### Matching a specified transverse speed of sound among crystals that contain oxygen

The question is which of 9 crystals that contain oxygen has a transverse speed of sound equal to 2.0 km/s to within 0.1 km/s. Candidates are calculated one after another with PBE, using the unnamed plane-wave code. For guidance, the previously known mean atomic mass of each candidate is listed.

```
candidate   structure  mean atomic mass (u)
ScGaIn2O6       P-6m2                 44.03
Sc4Se2SO3          C2                 41.78
LuHO2          Pmn2_1                 51.99
MgZnSiGeO6         R3                 28.64
K2OsMoO6       P4/mmm                 46.04
SrLa2O4          Cmcm                 61.35
BaSrGe2O6      P4/mmm                 46.62
SnSiO4          P-3m1                 35.13
NbSbO4           Pnna                 46.44
```

Among crystals that contain oxygen, a higher mean atomic mass has mostly gone with a lower transverse speed of sound in earlier results. The next candidate is chosen on this basis.

For Sc4Se2SO3, the first crystal calculated, the transverse speed of sound comes out as 2.9 km/s. The value is too high. BaSrGe2O6, with its higher mean atomic mass of 46.62 u, is calculated next and yields 4.1 km/s. The outcome for BaSrGe2O6 does not follow the rule of thumb, so mean atomic mass cannot be the only relevant quantity. The search continues with the remaining candidates. Since the value exceeds the target, the search moves to a higher mean atomic mass. SrLa2O4, at 61.35 u, gives 2.0 km/s. This crystal is the one sought, and the search ends.